Which biaxial strain in the (001) plane brings W2MoSe3S3 (Cm) to the target band gap?

This part looks for the biaxial strain in the (001) plane that gives W2MoSe3S3 (Cm) a band gap of 1.336 eV, within 0.008 eV. All runs use GFN1-xTB in tblite. We can only run the calculation at -1.6, -0.8, 0, +0.8 and +1.6 %.

The first run, at 0 %, gives 1.377 eV. Too high so far. Since one run gives no direction, we add a run at -1.6 % and get 1.284 eV. A linear estimate based on the last two runs gives about -0.71 %. The closest available choice is -0.8 %, which yields 1.331 eV. That is inside the tolerance for a target of 1.336 eV, so we stop after three runs.